The aim here is to find the biaxial strain in the (001) plane at which the volume per atom of Fe14CoNi (Cmmm) reaches 11.493 Å³, to within 0.020 Å³. This was done with calculations using PBE in VASP 6.6.1. Only a fixed set of settings was available for the calculations, namely -1.5, -1, -0.5 and 0 %, so the answer has to be one of these.

The search began with a run at 0 %, giving 11.541 Å³. It is known that stretching a crystal usually gives it more volume. As the result up to this point was too high, this pointed towards −1 %, which gave 11.391 Å³. A linear estimate from the last two runs puts the target at roughly −0.32 %, so the next run was at −0.5 %, the closest setting available. It gives 11.466 Å³. None of the available settings met the tolerance. The target, 11.493 Å³, lies between the results for −0.5 % and 0 %, two neighbouring settings, and −0.5 % comes closest with 11.466 Å³. Drawing a straight line between the two results gives an estimate of about −0.32 % for the target.